### Finding the biaxial strain in the (010) plane at which SiGeO4 (C222_1) reaches a set volume per atom

Search over biaxial strain in the (010) plane for SiGeO4 (C222_1). Target volume per atom: 14.781 Å³ within 0.020 Å³. Each run is a PBEsol calculation in VASP 6.6.1. The choice is limited to 0, +0.5, +1 and +1.5 %. Runs at other settings are not possible.

The search starts at 0 %, which gives 14.640 Å³. The value so far is too low. It is known that stretching a crystal usually gives it more volume. So the next setting is +1 %. It gives 14.896 Å³. By a straight line through the last two results, the target lies near +0.55 %. +0.5 % is the closest setting available. It yields 14.771 Å³. This lies within the tolerance. The search ends.

All runs are listed below in the order they were made.

| strain (%) | volume per atom (Å³) |
|---|---|
| 0 | 14.640 |
| 1 | 14.896 |
| 0.5 | 14.771 |